Calculations with LDA in CP2K 2026.2 are used to find the pressure at which the density of AlIn2SbAs2 (P3m1) comes to 5.345 g/cm³, to within 0.010 g/cm³. Calculations are available only at 0, 1, 2 and 3 GPa.

The first run, at 0 GPa, gives 5.259 g/cm³.

Because pressure raises the density, a value that is too low points to 1 GPa as the next setting. This run gives 5.348 g/cm³.

This is within the tolerance of the target, and the search ends here.

By interpolation between the runs, the exact target of 5.345 g/cm³ would correspond to about 0.97 GPa.